Among 11 films with (010) faces, we look for one that reaches an ionisation energy of 2.47 eV, within 0.09 eV, calculating each candidate with r2SCAN in VASP 6.6.1. Before these calculations, the crystal structures were relaxed with PBEsol. The table below lists the band gap of every candidate, taken from earlier calculations.

| candidate | crystal structure | film | band gap (eV) |
|---|---|---|---|
| GeSnO4(010) | Cmmm | 6.6 Å | 1.8 |
| Rb4PdPtC4(010) | C2/m | 8.0 Å | 0.9 |
| PbF2(010) | Pnma | 7.7 Å | 4.9 |
| NaBiS2(010) | Fdd2 | 8.7 Å | 1.1 |
| MgZn2Cd2Te5(010) | Imm2 | 8.9 Å | 2.2 |
| MgSnO2(010) | P2_1/m | 7.0 Å | 2.0 |
| TaVO5(010) | P2_1/m | 9.3 Å | 1.4 |
| LaBO3(010) | – | 8 Å, O at the surface | 4.0 |
| Sn2TeS(010) | Cm | 4.3 Å | 1.4 |
| Pb4Te2SeS(010) | C2/m | 8.8 Å | 1.2 |
| La3B3S2O7(010) | – | 8 Å, S at the surface | 2.3 |

Earlier results for films with (010) faces show that those with a larger band gap mostly have a higher ionisation energy, and this guides the choice of the next candidate.

A first calculation for GeSnO4(010) yields 8.06 eV. Too high, so we pick a crystal with a smaller band gap, namely Rb4PdPtC4(010) at 0.9 eV. It yields 2.48 eV. This crystal is therefore the one the search looks for.